## A search of crystals of space group P-4m2 for a specified longitudinal speed of sound

We sought, among 13 crystals of space group P-4m2, a crystal with a longitudinal speed of sound of 4.9 km/s to within 0.2 km/s. Candidates were calculated one after another with r2SCAN using VASP. As a starting point, the table below lists the volume per atom of each candidate as obtained in earlier calculations.

| candidate | volume per atom (Å³) |
|---|---|
| Si3C | 14.686 |
| SiSn3 | 31.163 |
| Th2AsPTe2 | 27.145 |
| SiGe3 | 22.121 |
| GaAlN2 | 10.910 |
| InCuSe2 | 24.591 |
| AlInP2 | 22.908 |
| Hg4Te3Se | 34.063 |
| SiPb3 | 35.851 |
| In2AsP | 27.080 |
| In2SbP | 30.227 |
| Si7Ge | 20.404 |
| Si2GeSn | 24.154 |

For crystals of space group P-4m2, earlier results indicate that the longitudinal speed of sound is mostly lower where the volume per atom is larger. The search made use of this relation.

For Th2AsPTe2, the first candidate, the calculation yields 3.9 km/s. With the value below the target, the search moved to Si2GeSn, a crystal with a smaller volume per atom (24.154 Å³), which gives 5.8 km/s. Fitting a straight line to the last two points, the target corresponds to a volume per atom near 25.571 Å³. InCuSe2, at 24.591 Å³, is the nearest candidate left and yields 4.0 km/s. With the target set at 4.9 km/s, the search did not yield a matching crystal. The rule applied throughout, together with the results obtained, constrains the volume per atom of the wanted crystal to lie between 24.154 Å³ and 24.591 Å³. None of the candidates not yet examined falls in this window, and the best approximation remains Si2GeSn, with 5.8 km/s.